Search among crystals of space group P6_3mc for a given band gap

Among 15 crystals of space group P6_3mc, we search for one with a band gap of 2.1 eV, within 0.1 eV. Candidates are calculated one at a time with PBEsol in GPAW. The crystal structures were relaxed beforehand with r2SCAN. Each candidate's mean atomic mass is already available, as listed below.

| candidate | mean atomic mass (u) |
|---|---|
| CaHClO | 23.13 |
| In4PN3 | 66.53 |
| SiC | 20.05 |
| SnC | 65.36 |
| HfSiC2 | 57.65 |
| ZnHgS2 | 82.52 |
| TaSiC2 | 58.26 |
| ZrC | 51.62 |
| ZnS | 48.72 |
| Cd2SeS | 83.96 |
| TiC | 29.94 |
| MgS | 28.18 |
| ZnSe | 72.18 |
| NaSnP | 57.56 |
| CdHClO | 41.22 |

Among crystals of space group P6_3mc, a higher mean atomic mass has mostly gone with a smaller band gap in earlier results. The search uses this as a guide. The search begins with ZnSe, at 1.2 eV. Since the value falls short of the target, TaSiC2 follows, with a lower mean atomic mass (58.26 u) and a result of 0.0 eV. The result for TaSiC2 runs against the rule of thumb and away from the target, showing that more than the mean atomic mass counts. The search goes on. Since the value falls short of the target, MgS follows, with a lower mean atomic mass (28.18 u) and a result of 3.2 eV. Linear estimation from the last two results suggests a mean atomic mass near 38.52 u. Among the remaining crystals, CdHClO with 41.22 u is closest and gives 2.4 eV. A straight line through the last two points meets the target at a mean atomic mass of about 46.11 u, so ZnS (48.72 u) is next. It gives 2.0 eV. With the target of 2.1 eV met within tolerance, this crystal ends the search. In total, five runs were made.